At which thickness of a hydrogen-capped film with (001) faces does the band gap of Si (diamond) reach 2.39 eV, within 0.06 eV? We answer this with HSE06 calculations in VASP. Before the calculations, the structures were relaxed with PBEsol. The search is limited to 4.1, 6.8, 9.5 and 12.2 Å. Runs at other settings are not possible.

First run: 4.1 Å, giving 3.02 eV. The first run used an end setting and gave a value that was too high. Only settings on one side remain. The next is 9.5 Å, which gives 1.98 eV. The target lies between the results at 4.1 Å and 9.5 Å. So we try 6.8 Å, between them. It gives 2.41 eV. That matches 2.39 eV within the tolerance, and the search is done.